## Crystals of space group R3c: selection by minimum direct gap

Target: a minimum direct gap of 1.61 eV, within 0.10 eV. Candidates: 9 crystals of space group R3c. Each is calculated in turn with LDA, using Quantum ESPRESSO. Table: formation energy for each candidate, from earlier calculations.

```
candidate	formation energy (eV/atom)
NaBiO3	-1.354
AlGaO3	-2.808
GaInO3	-2.033
NaSbO3	-1.816
ScAlO3	-3.649
TiRuO3	-2.387
NaNbO3	-2.837
LiNbO3	-2.917
ScInO3	-2.890
```

Earlier results for crystals of space group R3c show that those with a higher formation energy mostly have a smaller minimum direct gap. This guides the choice. AlGaO3 is calculated first and gives 4.27 eV. The result is above the target. A higher formation energy is needed, so NaSbO3 (-1.816 eV/atom) comes next and gives 1.55 eV. This matches the target of 1.61 eV, so this crystal is the one sought. The search ends after two runs.